At which share of Pb replaced by Ge does the volume per atom of CdRh2Pb3 (Fmm2) come to 22.26 Å³, within 0.20 Å³? This is found out here by a series of calculations with PBE, carried out in SIESTA. Runs are restricted to a fixed set of settings, namely 0, 33.3, 66.7 and 100 %.

First, the calculation is run at 33.3 %, giving 20.90 Å³.
This value is too low. From a single run it cannot be told in which direction to go, so a second run is made at 0 %. It gives 22.18 Å³.
This is within the tolerance, so the search is complete.